We want a crystal among 11 films with (10-10) faces that contain nitrogen whose ionisation energy is 4.5 eV to within 0.1 eV. Each candidate is calculated separately with HSE06 in VASP. The crystal structures had been relaxed with PBEsol before these calculations.

From earlier calculations, the candidates have the following band gaps:

| candidate | crystal structure | film | band gap (eV) |
|---|---|---|---|
| Sc2Al3GaN6(10-10) | – | 9 Å, Sc at the surface | 2.89 |
| Al5GaN6(10-10) | – | 9 Å, Al at the surface | 4.09 |
| BN(10-10) | wurtzite | 11.0 Å | 5.25 |
| AlN(10-10) | wurtzite | 8.1 Å | 3.75 |
| GaInN2(10-10) | R-3m | 5.4 Å | 0.25 |
| Al3GaIn2N6(10-10) | – | 9 Å, In at the surface | 2.19 |
| Al4As3N(10-10) | – | 14 Å, N at the surface | 1.65 |
| InN(10-10) | wurtzite | 9.2 Å | 1.03 |
| Sc5AlN6(10-10) | P31m | 5.4 Å | 1.78 |
| ScAlN2(10-10) | R-3m | 4.4 Å | 1.09 |
| Sn3N4(10-10) | P6_3/m | 7.6 Å | 0.42 |

Among films with (10-10) faces that contain nitrogen, a larger band gap has mostly gone with a higher ionisation energy in earlier results, and the search uses this. We begin with ScAlN2(10-10). Its ionisation energy comes out as 3.9 eV. Since the value falls short of the target, we pick Sc5AlN6(10-10), with a larger band gap of 1.78 eV. Its result is 3.6 eV. The result for Sc5AlN6(10-10) moved away from the target, against the rule of thumb, so the band gap is not all that counts. The search continues. Since the value falls short of the target, we pick Sc2Al3GaN6(10-10), with a larger band gap of 2.89 eV. Its result is 4.5 eV. With this result, the crystal fits the target of 4.5 eV, and no further candidates are needed. The search took three runs.